**Searching crystals of space group Pmm2 for a target Young's modulus**

Among 15 crystals of space group Pmm2, one with a Young's modulus of 553.13 GPa (tolerance 10.00 GPa) is sought. Each candidate is calculated separately, PET-OMat-S in UPET 0.3.1. From earlier calculations, the volume per atom of each candidate is known:

<table>
<tr><th>candidate</th><th>volume per atom (Å³)</th></tr>
<tr><td>FeCoPt2</td><td>13.35</td></tr>
<tr><td>MgCdSeS</td><td>26.41</td></tr>
<tr><td>Al4SbAs3</td><td>25.09</td></tr>
<tr><td>Nb3AlRhMo3</td><td>16.39</td></tr>
<tr><td>TaNbP2</td><td>16.06</td></tr>
<tr><td>Co2NiCuPt2</td><td>12.77</td></tr>
<tr><td>NiPdSiGe</td><td>13.87</td></tr>
<tr><td>Al5NiRh2</td><td>14.19</td></tr>
<tr><td>In3AsP2</td><td>27.48</td></tr>
<tr><td>CoNi2Cu6Pt3</td><td>12.64</td></tr>
<tr><td>AgPtMo2</td><td>15.81</td></tr>
<tr><td>Al2In4As3P3</td><td>25.84</td></tr>
<tr><td>NbVN2</td><td>9.92</td></tr>
<tr><td>NaScBi2As2</td><td>26.15</td></tr>
<tr><td>In2Ni6BiSb</td><td>16.26</td></tr>
</table>

In earlier results for crystals of space group Pmm2, volume per atom and Young's modulus mostly move in opposite directions: a larger volume per atom goes with a lower Young's modulus. The next candidate is chosen on that basis. The first candidate is MgCdSeS. Its Young's modulus comes out as 44.79 GPa. To bring the value up, NbVN2 is chosen for its smaller volume per atom (9.92 Å³). Result: 547.22 GPa. The result is close enough to 553.13 GPa, and the search ends with this crystal.